Finding the strain along [001] under uniaxial stress that gives NbWAs2P2 (Cm) a desired transverse strain

At which strain along [001] under uniaxial stress does the transverse strain of NbWAs2P2 (Cm) come to 0.464 %, within 0.100 %? We settle this by calculations with PBEsol in GPAW 26.7.0. Calculations are available only at the following settings: -3, -1.5, +1.5 and +3 %.

Starting at +1.5 %, the result is -0.450 %. With the result too low, we can rely on a simple physical fact: a crystal that is stretched in one direction usually shrinks across it. The setting that this suggests next is -3 %, and it gives 1.051 %. A straight line through the last two runs reaches the target at about -1.2 %. The nearest available setting is -1.5 %, which gives 0.524 %. This is within the tolerance, so the search ends here after three runs.